**Which of the crystals that contain sodium has the wanted longitudinal speed of sound**

Which of 9 crystals that contain sodium has a longitudinal speed of sound of 4.29 km/s, within 0.10 km/s? We calculate the longitudinal speed of sound for one candidate at a time with r2SCAN+D3(BJ) in the unnamed code. We already know the volumes per atom from earlier calculations. They are:

```json
[
  {"candidate": "Na2TaNbO6", "structure": "R3", "volume per atom (Å³)": 12.6},
  {"candidate": "KNa2Cl3", "structure": "Immm", "volume per atom (Å³)": 24.5},
  {"candidate": "NaTaO3", "structure": "R-3", "volume per atom (Å³)": 12.6},
  {"candidate": "Na6CdI8", "structure": "Fm-3m", "volume per atom (Å³)": 34.1},
  {"candidate": "NaScZn4N4", "structure": "P2/m", "volume per atom (Å³)": 11.2},
  {"candidate": "Na3Li5Se4", "structure": "P-43m", "volume per atom (Å³)": 20.6},
  {"candidate": "NaNbO3", "structure": "R-3", "volume per atom (Å³)": 12.6},
  {"candidate": "Na7LiSe4", "structure": "P-43m", "volume per atom (Å³)": 24.4},
  {"candidate": "Na6CdBr8", "structure": "Fm-3m", "volume per atom (Å³)": 26.9}
]
```

Earlier results on crystals that contain sodium show volume per atom and longitudinal speed of sound moving in opposite directions in most cases. So a larger volume per atom points to a lower longitudinal speed of sound.

The first calculation, for NaTaO3, gives a longitudinal speed of sound of 4.86 km/s. We need to come down, so we choose Na3Li5Se4, whose volume per atom is larger, at 20.6 Å³. This gives 4.37 km/s. This is the crystal we looked for.